## Adjusting the strain along [100] under uniaxial stress to reach a wanted mean nearest-neighbour distance in TiPtSi2 (Pm)

The task is to find the strain along [100] under uniaxial stress that brings the mean nearest-neighbour distance of TiPtSi2 (Pm) to 2.4946 Å, within 0.0004 Å. Each run is a calculation with PET-OMAD-S in UPET. The calculations are limited to the settings 0, +1, +2 and +3 %.

A first calculation at 0 % yields 2.4923 Å. We have a value that is too low. It is known that stretching a crystal usually moves its atoms apart. That points the search toward +2 %. With +2 % we obtain 2.4972 Å. The linear estimate is +0.9 %. Of the available settings, +1 % is nearest. It yields 2.4948 Å. The result agrees with the target 2.4946 Å within the tolerance. We stop after three runs.